Sheets that contain sulfur: finding a match for a target effective hole mass

Which of these 9 sheets that contain sulfur has an effective hole mass of 0.433 mₑ, within 0.100 mₑ? We find out by calculating effective hole mass for one candidate after another with r2SCAN+D3(BJ) in VASP.

From earlier calculations we already know the band gap for every candidate. The table lists them.

| candidate | form | band gap (eV) |
|---|---|---|
| Mo4Se7S | single layer | 1.587 |
| Hg3AsSe3SI | 3 layers | 0.983 |
| ZrS2 | 2 layers | 1.461 |
| Sn4Se5S3 | 2 layers | 1.113 |
| Hf3Se5S | 2 layers | 0.981 |
| MoTeS | single layer | 1.125 |
| In6Se5S | 2 layers | 1.543 |
| Ga2TeS | 2 layers | 0.816 |
| HfSeS | 5 layers | 0.932 |

In sheets that contain sulfur, the trend from earlier results is that the effective hole mass is mostly larger where the band gap is larger. We'll let that guide the choice.

1. Our first calculation is for Ga2TeS, and it gives 0.192 mₑ.
2. Too low. Next is Hf3Se5S, whose band gap is larger at 0.981 eV, and it gives 0.213 mₑ.
3. Since the result is below the target, we pick Hg3AsSe3SI with its larger band gap of 0.983 eV. That gives 0.521 mₑ.

That matches the target of 0.433 mₑ within the tolerance, so this crystal is the one we wanted.